### Finding the shear strain between [001] and [110] that gives GaP (zinc blende) the minimum direct gap I want

The aim is to locate the shear strain between [001] and [110] for which the minimum direct gap of GaP (zinc blende) comes to 1.14 eV within 0.01 eV, using optB88-vdW in CP2K 2026.2. The calculations can only be done at 0, +1.5, +3 and +4.5 %, not at values in between.

The search begins at 0 %, which gives 1.35 eV. The first run used the setting at the very end of the range, and its result was too high, so the search continued with the settings on the only side left, beginning with +1.5 %. It gave 1.29 eV. From a straight line through the last two runs, the target should be met at around +5.2 %. The closest setting is +4.5 %, and it gives 1.14 eV. That falls within the tolerance, so no further runs are needed.